### Search over strain along [0001] under uniaxial stress for a specified minimum direct gap of SiC (wurtzite)

The aim is to establish, by PBE calculations in GPAW, the strain along [0001] under uniaxial stress at which the minimum direct gap of SiC (wurtzite) equals 3.960 eV to within 0.007 eV. The settings that can be calculated are -1, -0.5, 0, +0.5 and +1 %. Values in between cannot be run.

We began at -1 %, which gives 3.924 eV. Because the first setting was at the edge of the range and its value was too low, the remaining settings all lie in one direction. -0.5 % follows and returns 3.962 eV. This is within tolerance of the target, so the search ends after two runs. By interpolation between the runs, the value would be exactly 3.960 eV at roughly -0.526 %.